We look for a crystal with a maximum atomic spin moment of 3.881 μB, within 0.020 μB, among 11 sheets that contain manganese. Each candidate is calculated separately with PBEsol, using Quantum ESPRESSO.

The table below gives the mean nearest-neighbour distance of each candidate, taken from earlier calculations.

```json
[
  {"candidate": "MnFeP2Te6", "mean nearest-neighbour distance (Å)": 2.4928},
  {"candidate": "Mn2P2SeS5", "mean nearest-neighbour distance (Å)": 2.1568},
  {"candidate": "MnCl2", "mean nearest-neighbour distance (Å)": 2.5104},
  {"candidate": "MnFeP2S6", "mean nearest-neighbour distance (Å)": 2.1329},
  {"candidate": "MnCoBr4", "mean nearest-neighbour distance (Å)": 2.5658},
  {"candidate": "MnPSeS2", "mean nearest-neighbour distance (Å)": 2.1709},
  {"candidate": "MnCdCl4", "mean nearest-neighbour distance (Å)": 2.5351},
  {"candidate": "Mn2P2Se5S", "mean nearest-neighbour distance (Å)": 2.2438},
  {"candidate": "TiMnBr2O2", "mean nearest-neighbour distance (Å)": 2.1590},
  {"candidate": "Mn2TeSe", "mean nearest-neighbour distance (Å)": 2.4021},
  {"candidate": "MnPSe3", "mean nearest-neighbour distance (Å)": 2.3008}
]
```

Among sheets that contain manganese, a larger mean nearest-neighbour distance has mostly gone together with a larger maximum atomic spin moment in earlier results, and the search uses this as a guide. Starting with MnPSeS2, we obtain 3.968 μB. To bring the value down toward the target, we move to a smaller mean nearest-neighbour distance with MnFeP2S6, whose mean nearest-neighbour distance is 2.1329 Å. Its result is 3.893 μB. The result falls within the tolerance, so this crystal is the one sought, found after two runs.